### Screening crystals that contain sodium for a specified density

Among 14 crystals that contain sodium, a density of 2.20 g/cm³ (tolerance 0.20 g/cm³) is sought. Each candidate is calculated in turn with r2SCAN using GPAW.

Known values of mean atomic mass for the candidates:

\begin{tabular}{lr}
\hline
candidate & mean atomic mass (u) \\
\hline
Na3BS3 (C2/c) & 25.14 \\
Na6SbPTe8 (Amm2) & 81.97 \\
NaLiS (P6\_3/mmc) & 20.66 \\
Na4PtRuSb4 (C2/m) & 87.52 \\
Na3YBr6 (Fm-3m) & 63.73 \\
NaAlCd2Te4 (I-42m) & 98.15 \\
NaCl (CsCl type) & 29.22 \\
NaNbO3 (cubic perovskite) & 32.78 \\
NaTlO2 (R-3m) & 64.84 \\
NaAgCl2 (P4/mmm) & 50.44 \\
Na2TaNbO6 (R3) & 41.58 \\
NaGaSe2 (R-3m) & 62.66 \\
NaBr (CsCl type) & 51.45 \\
NaGa4 (I4/mmm) & 60.38 \\
\hline
\end{tabular}

The choice follows a trend seen in earlier results for crystals that contain sodium: where the mean atomic mass is higher, the density is mostly higher.

For NaAlCd2Te4, the first candidate, the density comes out as 4.71 g/cm³.

The value is above the target, so Na3YBr6 comes next. Its mean atomic mass, 63.73 u, is lower, and its result is 3.05 g/cm³.

A straight line through the last two results puts the target at a mean atomic mass of about 46.11 u. Of the remaining candidates, NaAgCl2 comes nearest, with 50.44 u. It gives 3.88 g/cm³.

The result for NaAgCl2 moved away from the target, against the rule of thumb. Mean atomic mass alone does not decide the outcome. The search continues. Since the value is above the target, a candidate with a lower mean atomic mass follows: Na3BS3, at 25.14 u. Result: 2.04 g/cm³.

This crystal meets the criterion, so no further candidates are checked.